At which pressure does the minimum direct gap of PbSb2O6 (P-31m) reach 2.45 eV, within 0.01 eV? Calculations with MS2 in VASP 6.6.1 answer this. We are restricted to the settings 0, 2.5, 5 and 7.5 GPa, since these are the only ones for which calculations can be run.

The search starts at 0 GPa, where the calculation gives 2.55 eV.

A value that is too high at the very edge of the range leaves only one side to search. Of the settings on that side, 2.5 GPa comes next. It gives 2.52 eV.

Drawing a straight line through the last two results, we expect the target at about 8.3 GPa. The closest setting we can use is 7.5 GPa. It gives 2.45 eV.

The result meets the target of 2.45 eV within the tolerance, which ends the search after three runs.